Target mean nearest-neighbour distance of MnZnAlCu (P4mm): search over the shear strain between [100] and [001]

We search for the shear strain between [100] and [001] that gives MnZnAlCu (P4mm) a mean nearest-neighbour distance of 2.5724 Å within 0.0010 Å. The mean nearest-neighbour distance is calculated with PBE in VASP. Only the settings 0, +1.12, +2.25 and +3.38 % are available for calculation.

At 0 %, the first run yields 2.6018 Å. A value that is too high at the end of the range leaves only one direction open. This was the case for the first run. The next run used +1.12 %. The calculation gave 2.5920 Å. From a straight line through the last two results, the target lies at about +3.4 %. The next run is at +3.38 % and gives 2.5721 Å. This is within the tolerance. The search is complete.